# Selecting a crystal by effective electron mass from among crystals of space group R3m

Target: an effective electron mass of 0.44 mₑ, within 0.05 mₑ, among 11 crystals of space group R3m. Candidates are calculated sequentially with PBEsol in GPAW 26.7.0. Earlier calculations give the following values of minimum direct gap for the candidates.

\begin{tabular}{lr}
\hline
candidate & minimum direct gap (eV) \\
\hline
AlInO3 & 2.4 \\
InBSbP & 0.7 \\
Cs2CdSeSO6 & 3.6 \\
SiSnC2 & 2.1 \\
NaAsSe2 & 1.2 \\
TiCdAs2 & 0.8 \\
LaTa3Pb3O12 & 2.9 \\
Na2Li2TeSe & 2.1 \\
ZrTiSn2O6 & 2.2 \\
ZnHgS2 & 0.4 \\
KNO3 & 3.0 \\
\hline
\end{tabular}

Earlier results for crystals of space group R3m show that those with a larger minimum direct gap mostly have a larger effective electron mass, and this guides the choice of the next candidate.

The calculation for TiCdAs2, the first candidate, yields an effective electron mass of 1.29 mₑ.

As the value exceeds the target, a crystal with a smaller minimum direct gap is chosen next. This is ZnHgS2, at 0.4 eV, and the result is 0.06 mₑ.

A straight line through the last two results puts the target at a minimum direct gap of about 0.5 eV. Of the remaining candidates, InBSbP comes closest (0.7 eV), and it gives 0.32 mₑ.

After three runs, the workflow stops without finding a suitable crystal. The rule that guided the search, taken together with the values obtained, places the required minimum direct gap between 0.7 eV and 0.8 eV. No untried candidate lies within that interval. The nearest value came from InBSbP, with 0.32 mₑ.